The question is at which strain along [110] under uniaxial stress the electronic permittivity of KNbO3 (P4mm) reaches 4.963, within 0.006. Calculations with r2SCAN in the unnamed plane-wave code answer it. Runs are possible only at the following settings: -2.25, -1.5, -0.75 and 0 %.

The search starts at 0 %. The result is 5.077. The first run used a setting at one end of the range. Its result was too high. Only settings on one side now remain. The next run uses -1.5 %. It gives 4.997. The last two results define a straight line. It meets the target near -2.14 %. The next run is at -2.25 %, the nearest available setting, and gives 4.963. The condition is fulfilled. No further runs are needed.